Finding the biaxial strain in the (0001) plane that sets the strain normal to the plane of MoS2 (P6_3/mmc)

Which biaxial strain in the (0001) plane brings the strain normal to the plane of MoS2 (P6_3/mmc) to 0.72 % within 0.10 %? Runs with LDA in SIESTA answer this. Calculations exist for -3, -1.5, +1.5 and +3 % and for no other settings.

We start at +3 %. The result is −1.17 %. So far the result is too low. We know that a crystal that is stretched in a plane usually gets thinner across it. This points to +1.5 %, which gives −0.56 %.

A straight line through the last two runs reaches the target near −1.6 %. The closest available setting is −1.5 %, which gives 0.65 %. The value is close enough. The search ends after three runs.